Which of 14 crystals of space group P3m1 that contain carbon has a shear modulus of 213 GPa, to within 7 GPa? The shear modulus is obtained candidate by candidate from PBEsol calculations in the unnamed code. The table below lists the formation energy of each candidate, taken from earlier calculations.

```
candidate   formation energy (eV/atom)
VMoSi2C4                          0.08
HfVWC3                           -0.45
ZrHf3Al2C2                       -0.73
ZrNb2CN2                         -1.19
Si2Ge3C                           0.40
VMoC                             -0.38
ZrNbCN                           -1.16
Ti2VCN2                          -1.42
Ge2Pb3C                           0.81
ZrHf2CN2                         -1.62
VMo2SiC4                          0.28
TaMoCS                           -0.48
Nb2WCN2                          -0.90
HfTiWC3                          -0.65
```

In earlier work on crystals of space group P3m1 that contain carbon, crystals with a higher formation energy were mostly found to have a lower shear modulus. The search uses this tendency to select candidates.

The initial calculation, for VMo2SiC4, yields 60 GPa.

Since the result is too low, Ti2VCN2 is chosen next for its lower formation energy (-1.42 eV/atom). Its calculation yields 208 GPa.

This crystal is therefore the one sought, and the search ends.